# The effective electron mass of crystals of three elements: a targeted search

Aim of this experiment: find, among 11 crystals of three elements, one with an effective electron mass of 1.233 mₑ (tolerance 0.040 mₑ). Method: PBE in CP2K 2026.2, one candidate after the other. Structural relaxation was done beforehand, with PBEsol.

Earlier calculations already give the band gap for every candidate. These values are collected in the following table.

```
candidate       band gap (eV)
Ge2SnO6 (C222)          2.647
SnSiO4 (C2/m)           2.109
Cd2As3I (C2/c)          0.821
In6TeO12 (R-3)          1.137
Li5AsO (F-43m)          0.419
LuTaO4 (P2/c)           4.061
Zr5SiN8 (R-3m)          0.655
SiPbC2 (P3m1)           0.771
Mg5ZnO6 (C2/m)          3.563
ScGaO3 (R3c)            3.903
Lu3GaO6 (R-3)           3.902
```

Previous results for crystals of three elements suggest a rule we can use here: a larger band gap mostly comes with a larger effective electron mass. We pick candidates accordingly.

We begin with Cd2As3I. Result: 0.246 mₑ. That is too low, so a crystal with a larger band gap is next: Lu3GaO6, with a band gap of 3.902 eV. It gives 0.413 mₑ. The result is below the target. We therefore choose a candidate with a larger band gap, namely LuTaO4 (4.061 eV), and obtain 1.961 mₑ. The result is above the target. We therefore choose a candidate with a smaller band gap, namely ScGaO3 (3.903 eV), and obtain 0.493 mₑ. Here the search is closed with a negative result. The wanted crystal, aimed at 1.233 mₑ, should have a band gap from 3.903 eV to 4.061 eV, judging by the guiding rule and the data at hand. No untried candidate has a band gap there. Of all four runs, the one closest to the goal gave 1.961 mₑ for LuTaO4.